The aim was to find the biaxial strain in the (0001) plane at which the volume per atom of Mg4Zn3O7 (R-3m) reached 10.02 Å³ within 0.03 Å³. This was determined from PBE calculations in the unnamed code. The grid of settings comprised -1.2, 0, +1.2 and +2.4 % only.

The search began at 0 %, where the value was 9.85 Å³. The value obtained so far was too low. Since stretching a crystal usually gives it more volume, the next run used +2.4 %, which gave 10.20 Å³. A straight line through the last two runs reached the target at about +1.2 %. The nearest available setting was +1.2 %, which gave 10.03 Å³. The value was within the tolerance, and the search was complete after three runs.